Target: a uniaxial stress of −8.364 GPa ± 0.800 GPa for SrTiO3 (cubic perovskite). Setting varied: strain along [111] under uniaxial stress. Method: PBE, run in GPAW. The accessible settings are limited to -3, -1.5, +1.5 and +3 %.

A first run at +1.5 % yields 3.938 GPa. −3 % is chosen next, because the value is too high and more stretching needs more tensile stress. It gives −8.514 GPa. This lies within the tolerance of the target, so no further run is needed. Total: two runs. Interpolating between the runs gives about −2.95 % for exactly −8.364 GPa.